Calculations with PBEsol in GPAW are used to find the share of S replaced by Se at which the volume per atom of Cu2ZnSnS4 (I-4) comes to 19.54 Å³, to within 0.20 Å³. Calculations are available only at 0, 25, 50, 75 and 100 %.

A first calculation at 50 % yields 21.04 Å³.

The value lies above the target, but with only one point the direction in which to proceed is undetermined. A run at 100 % gives 22.73 Å³.

On a linear estimate from the last two points, the target would be met at about 6 %. A run at 0 %, the nearest setting available, gives 19.50 Å³.

This result, 19.50 Å³ at 0 %, lies within the tolerance, and the search is concluded after three runs.